For Ta3Nb3V2N8 (P3m1), the strain along [11-20] under uniaxial stress is sought at which the mean nearest-neighbour distance equals 2.1647 Å within 0.0010 Å. All runs use r2SCAN in VASP. Runs exist for -3, -2, -1 and 0 % only.

At 0 %, the starting point, the result is 2.1796 Å.

The value so far is too high. Since stretching a crystal usually moves its atoms apart, the next setting is -2 %, on the side this points to. It gives 2.1651 Å.

The search is complete after two runs, since the result lies within the tolerance.